The task is to find, among 10 crystals that contain aluminium, a crystal whose band gap is 1.26 eV to within 0.20 eV. Candidates are computed one by one with PBE in CP2K. Before these calculations, the structures were relaxed using PBEsol, which is not the method used for the values here.

The table below gives the known mean atomic mass of each candidate.

```
candidate      structure  mean atomic mass (u)
AlGaAsP               Pm                    51
ScAlGaN3            I4mm                    31
AlTc2             I4/mmm                    74
Al7InSb2As2P4         Cm                    51
MnAlIn              Fmmm                    66
SrCa3Al6O13          R3m                    25
Al2CuAg             P3m1                    56
Y2AlGaO6              Cm                    37
KNa2AlF6           Fm-3m                    23
Al2In3As4N           R3m                    71
```

Among crystals that contain aluminium, a higher mean atomic mass has mostly gone together with a smaller band gap in earlier results, and we use this to choose.

The search begins with MnAlIn, which gives 0.00 eV.

To bring the value up, we pick Al2CuAg, whose mean atomic mass of 56 u is lower. This yields 0.00 eV.

The value is below the target, so we turn to a crystal with a lower mean atomic mass. For AlGaAsP, at 51 u, the result is 1.31 eV.

This is the crystal we were looking for, and the search ends here.